This search looks among 13 crystals of space group P4/mmm for a mean nearest-neighbour distance of 2.490 Å within 0.040 Å. Candidates are taken one by one, and each is calculated with SCAN in VASP. For all candidates, the mean atomic mass is known in advance:

```
candidate,mean atomic mass (u)
TiVN2,31.7
Hf2InCuO6,63.1
TaWC2,97.2
CaZrSeO2,48.5
TaAg3,126.1
Fe2Ni9Pt,69.6
YAlN2,36.0
MnIr,123.6
NbSeF2,52.5
BaZrSeO2,67.9
Ba2ScNbO6,50.9
NaSb,72.4
KCdI2Br,97.0
```

The choice is guided by earlier results for crystals of space group P4/mmm, in which a higher mean atomic mass mostly goes with a larger mean nearest-neighbour distance. We start with NaSb, which gives 3.255 Å. Because the last result is too high, the next choice is TiVN2, a crystal with a lower mean atomic mass (31.7 u). It gives 2.081 Å. We next take CaZrSeO2, whose mean atomic mass of 48.5 u is closest to the linear estimate of 45.9 u from the last two results. It gives 2.358 Å. A linear estimate from the last two results places the target near a mean atomic mass of 56.5 u. The nearest remaining candidate is NbSeF2 (52.5 u), which yields 2.160 Å. NbSeF2 does not follow the rule of thumb, since its result lies further from the target. So the mean atomic mass is not all that counts, and the search continues. Because the last result is too low, the next choice is Fe2Ni9Pt, a crystal with a higher mean atomic mass (69.6 u). It gives 2.465 Å. With this result inside the tolerance, the search stops here, after five runs.